### Target ionisation energy in films that contain arsenic

Goal: find one of 8 films that contain arsenic with an ionisation energy of 4.978 eV, within 0.040 eV. Candidates are calculated one by one with PBE in VASP. The structures used here come from an earlier relaxation with LDA.

Below is the band gap for each candidate. These values come from earlier calculations.

```
candidate	crystal structure	film	band gap (eV)
AlGaSbAs(11-20)	P3m1	8.3 Å	1.049
GaAlAs2(010)	Cm	9.9 Å	1.383
Ga3AsP2(100)	I-4m2	3.9 Å	1.734
SbAs(11-20)	R3m	6.1 Å	0.201
B6AsP2N3(10-10)	P31m	13.0 Å	0.168
AlBAs2(11-20)	R3m	16.4 Å	0.172
Sn2AsI(11-20)	R-3m	4.2 Å	0.755
LiAsO3(11-20)	R-3	9.6 Å	2.953
```

The choice follows a trend seen in earlier results for films that contain arsenic. When the band gap is larger, the ionisation energy is mostly higher too.

The search begins with B6AsP2N3(10-10), which gives 4.147 eV.

The result is below the target. Next is Sn2AsI(11-20), whose band gap is larger, at 0.755 eV. It gives 4.370 eV.

This is too low. So a crystal with a larger band gap is next: AlGaSbAs(11-20), with 1.049 eV. It gives 5.004 eV.

This crystal meets the target of 4.978 eV. The search ends here.